Among 9 crystals that contain lanthanum, which one has a volume per atom of 17.2 Å³, to within 0.2 Å³? Candidates are calculated one after the other with SevenNet-l3i5 in SevenNet 0.13.0. The known values of mean atomic mass for the candidates are given below.

| candidate | structure | mean atomic mass (u) |
|---|---|---|
| KLaZr2O6 | I-42m | 45.64 |
| La2Ti3ZnO10 | I-4m2 | 40.42 |
| LaTi2TaO8 | I-4m2 | 45.30 |
| LaLu2YO6 | P4/mmm | 67.38 |
| RbLaTiO4 | I4mm | 48.03 |
| LaTiO3 | R-3c | 46.95 |
| RbLaTi2S6 | P4/mmm | 51.25 |
| La2O3 | Ia-3 | 65.16 |
| LaYMn2O6 | P-3m1 | 43.37 |

The selection of candidates is guided by earlier results for crystals that contain lanthanum, in which a higher mean atomic mass mostly goes with a larger volume per atom.

Starting with RbLaTi2S6, the result obtained is 22.2 Å³. The value lies above the target. The search therefore moves to La2Ti3ZnO10, whose mean atomic mass of 40.42 u is lower, and obtains 12.7 Å³. A straight line through the last two results places the target at a mean atomic mass of about 45.55 u. Of the remaining candidates, KLaZr2O6 comes closest, at 45.64 u, and gives 14.3 Å³. This is too low, so a crystal with a higher mean atomic mass is chosen next: RbLaTiO4, with a mean atomic mass of 48.03 u. It gives 17.1 Å³. With this result the search is complete after four runs. The crystal matches 17.2 Å³ within the tolerance.